# Adjusting biaxial strain in the (0001) plane to reach a set volume per atom in PtSn3S8 (R-3m)

At which biaxial strain in the (0001) plane would the volume per atom of PtSn3S8 (R-3m) come to 22.687 Å³, within 0.040 Å³? This was determined by PET-OMAD-S calculations in UPET. Calculations could be carried out only at -0.8, 0, +0.8 and +1.6 %.

The search began at 0 %, which gave 22.413 Å³. At this point the result was too low. It is known that stretching a crystal usually gives it more volume. The search therefore moved to +1.6 %, which gave 22.955 Å³. The last two runs, joined by a straight line, pointed to about +0.81 %. At +0.8 %, the closest available setting, the result was 22.681 Å³. The result lay close enough to the target of 22.687 Å³, so the search stopped here.